Aim: among 10 films that contain oxygen, find one with an electron affinity of 2.72 eV (tolerance 0.20 eV). Each candidate is calculated in turn with HSE06@PBE, using GPAW. All crystal structures had first been relaxed with PBEsol.

From previous calculations, the band gap of each candidate is as follows.

| candidate | crystal structure | film | band gap (eV) |
|---|---|---|---|
| MgZnO2(010) | Pmmn | 4.2 Å | 3.844 |
| AlGaO3(001) | C2/m | 22.2 Å | 3.749 |
| SiGeN2O(100) | P2_1 | 9.6 Å | 4.406 |
| La2O3(0001) | P-3m1 | 18.1 Å | 5.651 |
| SnSO(001) | P2_13 | 8.6 Å | 1.588 |
| MgZn2O3(11-20) | P3m1 | 9.7 Å | 3.356 |
| Mg2Zn2Se3O(11-20) | – | 8 Å, O at the surface | 3.231 |
| MgAs2O6(100) | P4_2/mnm | 8.9 Å | 3.445 |
| SrCO3(001) | Pnma | 16.8 Å | 5.240 |
| Hf3Sn3S4O8(010) | – | 7 Å, S at the surface | 2.238 |

Earlier results for films that contain oxygen show that those with a larger band gap mostly have a smaller electron affinity. Used this to choose the next candidate.

For SrCO3(001), taken first, the calculated electron affinity is 0.64 eV. Going to a smaller band gap because the value is too low: MgZnO2(010), band gap 3.844 eV, result 2.73 eV. Match found: this is the crystal that was looked for. Search closed.